This section searches 16 crystals of three elements for a formation energy of -1.634 eV/atom, within 0.100 eV/atom. Each candidate is calculated in turn with r2SCAN in VASP 6.6.1. The table shows the mean nearest-neighbour distance for each candidate. These values were obtained in earlier calculations.

| candidate | mean nearest-neighbour distance (Å) |
|---|---|
| SrMoS4 (I4_1/a) | 2.3417 |
| Nb6C5N (P-31m) | 2.2273 |
| YNbO4 (Cmmm) | 2.0231 |
| TiSnO4 (I-4m2) | 1.9888 |
| InAuO (P4_222) | 2.1239 |
| Co6NiRu (Pmm2) | 2.4536 |
| MgCdO2 (R-3m) | 2.1919 |
| ThPt2Ge2 (I4/mmm) | 2.6594 |
| RbAgF3 (I4/mcm) | 2.3195 |
| BaBiO3 (C2/m) | 2.2670 |
| HfGeO4 (I4_1/amd) | 1.8043 |
| TiTaNb2 (Heusler) | 2.8461 |
| GaBO3 (R-3c) | 1.5020 |
| K2Sn2O3 (R-3m) | 2.3097 |
| NaBiO3 (R-3) | 2.1489 |
| Al9Co4Ni2 (R3) | 2.4074 |

For crystals of three elements, earlier results link mean nearest-neighbour distance and formation energy. A higher value of one mostly comes with a higher value of the other. The choice of candidates follows this.

Al9Co4Ni2 is calculated first. It gives -0.475 eV/atom.

Too high a value calls for a smaller mean nearest-neighbour distance. The next candidate is YNbO4, at 2.0231 Å. The result is -3.349 eV/atom.

The last two results define a straight line. It reaches the target at a mean nearest-neighbour distance of about 2.2524 Å. BaBiO3 is nearest among those left, at 2.2670 Å, and it gives -2.034 eV/atom.

A linear estimate gives about 2.3412 Å for the mean nearest-neighbour distance. Among the remaining crystals, SrMoS4 at 2.3417 Å is nearest. It gives -1.132 eV/atom.

This is above the target. The next crystal is K2Sn2O3, whose mean nearest-neighbour distance of 2.3097 Å is smaller. It gives -1.626 eV/atom.

The result matches the target of -1.634 eV/atom within the tolerance. The search ends with this crystal.